I sought the pressure at which the volume per atom of MgAl2SnO6 (R32) reaches 9.092 Å³ within 0.020 Å³, using SCAN calculations in VASP 6.6.1. Calculations can be carried out only at the following settings: 0, 4, 8 and 12 GPa.

The first run, at 0 GPa, gave 9.434 Å³. It is known that pressure lowers the volume per atom. As my value so far was too high, I moved to 4 GPa, where the calculation gave 9.256 Å³.

The last two runs, joined by a straight line, point to about 7.7 GPa. At 8 GPa, the closest available setting, I obtained 9.092 Å³. This is close enough to 9.092 Å³ to fall within the tolerance, so no further runs were needed.